Finding the strain along [100] under uniaxial stress that gives Ge4TeSeS2 (Pm) a wanted band gap

At which strain along [100] under uniaxial stress does the band gap of Ge4TeSeS2 (Pm) reach 0.641 eV, within 0.007 eV? This is answered with rev-vdW-DF2 calculations in VASP 6.6.1. Possible runs are restricted to the settings -2, -1, 0, +1 and +2 %.

Starting at -1 %, the value comes out as 0.601 eV.

Too low. One run alone does not tell which way to move, so a second run follows at 0 %, giving 0.639 eV. Since this lies within the tolerance, the setting is accepted and the search ends.